The task is to find the pressure at which GeSb2S4 (R3m) has a minimum optical phonon frequency of 46 cm⁻¹, within 1 cm⁻¹. Each trial is an rVV10 calculation in the unnamed plane-wave code. We are restricted to the settings 0, 1.5, 3 and 6 GPa, since runs are possible at these and at no others.

We begin at 0 GPa and obtain 41 cm⁻¹. With the first run made at a limit of the range and its value too low, settings on only one side are left for consideration. 3 GPa is selected next. The result is 52 cm⁻¹. From a linear estimate, about 1.4 GPa should hit the target. The closest available setting is 1.5 GPa, and its result is 47 cm⁻¹. This is within the tolerance, so the search stops here.